Biaxial strain in the (0001) plane required for a target minimum direct gap of Si9Ge (R3m)

The biaxial strain in the (0001) plane is sought at which Si9Ge (R3m) has a minimum direct gap of 1.0 eV within 0.1 eV. Each run is a PBEsol calculation in Quantum ESPRESSO 7.5. The structures used here are those relaxed with LDA. The choice of setting is restricted to -1.5, 0, +1.5 and +3 %.

At -1.5 %, the first result is 1.5 eV. Since the first run, at an extreme setting, came out too high, only the settings on one side remain. Setting 0 % follows and gives 1.4 eV. The change went the right way but not far enough. At +3 %, further on, the result is 0.7 eV. A straight line through the last two runs reaches the target at about +1.7 %. The nearest available setting, +1.5 %, gives 1.0 eV. The target 1.0 eV is met within the tolerance, which ends the search after four runs.